The task is set for ZnSiO3 (Ibam). At which biaxial strain in the (001) plane does its band gap come to 5.480 eV, within 0.008 eV? Calculations with HSE06@PBE in GPAW are used to answer this. Before these calculations, the structures had been relaxed with PBEsol. The runs are limited to -1.5, 0, +1.5 and +3 %.

At 0 %, a first value of 5.399 eV is obtained.

The value is too low. Which way to go cannot be told from one run. A second run at -1.5 % gives 5.479 eV.

This is within the tolerance, and the search ends.